Among 13 crystals that contain tellurium, we look for one whose volume per atom lies within 0.60 Å³ of 32.51 Å³. The calculations use Quantum ESPRESSO at the PBE level, one candidate at a time.

For all candidates, the mean atomic mass is available in advance:

| candidate | mean atomic mass (u) |
|---|---|
| Pb3TeSe2 (C2/m) | 151.2 |
| Sc2GeTe4 (I-4m2) | 96.1 |
| Cs2Zn3TeN2 (P6/mmm) | 77.2 |
| Zr2TeN (P4/mmm) | 81.0 |
| Cu2Te (I4_1/amd) | 84.9 |
| CuAg2TeS3Cl (Cm) | 67.3 |
| GaInTeSe (Fmmm) | 97.8 |
| In3Te2S (P-3m1) | 105.3 |
| MoTe2O9 (Cmmm) | 41.3 |
| PbTe (rock salt) | 167.4 |
| MgTeO (R3) | 56.0 |
| GeSnTe2 (P4/mmm) | 111.6 |
| Bi2Sb2Te3Se3 (Cm) | 128.1 |

Among crystals that contain tellurium, a higher mean atomic mass has mostly gone with a larger volume per atom in earlier results. The search uses this to decide which candidate to try. First, Zr2TeN is calculated, giving 19.55 Å³. Since the value is too low, PbTe is tried next because of its higher mean atomic mass of 167.4 u. Its result is 35.33 Å³. A linear estimate from the last two results suggests a mean atomic mass of roughly 152.0 u. The nearest remaining candidate is Pb3TeSe2, at 151.2 u, which yields 31.72 Å³. The search ends here without a match. On the basis of the results so far and the rule guiding the search, the wanted crystal should have a mean atomic mass between 151.2 u and 167.4 u, but none of the candidates not yet calculated falls in that range. The closest result was that of Pb3TeSe2, at 31.72 Å³.